For CoNiPt2 (Cmmm), I searched for the biaxial strain in the (010) plane that gives a strain normal to the plane of -1.3 % within 0.3 %, using MACE-MPA-0 in MACE. There are no runs outside -2, -1, +1 and +2 %, so intermediate settings cannot be checked.

I began at +2 % and got -2.5 %. The last value is too low, and a crystal that is stretched in a plane usually gets thinner across it. The next setting is therefore -1 %, with a result of 1.4 %.

The last two runs, joined by a straight line, reach the target at roughly +1.1 %. At +1 %, the nearest possible setting, the result is -1.3 %. That is close enough to -1.3 % to be within the tolerance, so no further runs are needed.